### Screening crystals that contain caesium for a target density

Out of 11 crystals that contain caesium, I wanted one whose density came to 4.7 g/cm³ within 0.1 g/cm³. I ran PET-OMAD-S calculations in UPET, one candidate after another.

The table below gives the known mean atomic mass of each candidate.

```
candidate,mean atomic mass (u)
Cs4GeSnCl12 (R-3m),63.80
Cs2SiF6 (Fm-3m),45.32
CsNaPb2Br6 (P4/mmm),104.97
Cs3KBr4 (Pm-3m),94.68
CsPbI2Br (P4/mmm),134.76
CsBaInP2 (P-4m2),89.40
CsSb (P2_1/c),127.34
CsCSN (Pnma),47.75
CsLiPb2Br6 (P4/mmm),103.37
CsCaI3 (Pnma),110.74
CsK3Pd2Cl8 (Fmmm),53.33
```

For crystals that contain caesium, a higher mean atomic mass had mostly gone with a higher density in earlier results. I chose candidates with that in mind. First I calculated CsCSN. Its density was 3.1 g/cm³. The result fell short, so the next pick was CsPbI2Br, which has a higher mean atomic mass (134.76 u). That gave 4.9 g/cm³. A straight line through the last two results put the target at a mean atomic mass of about 125.09 u. Of the crystals left, CsSb came nearest (127.34 u), and it gave 4.7 g/cm³. That was within the tolerance of the target, so this crystal was the one I was looking for.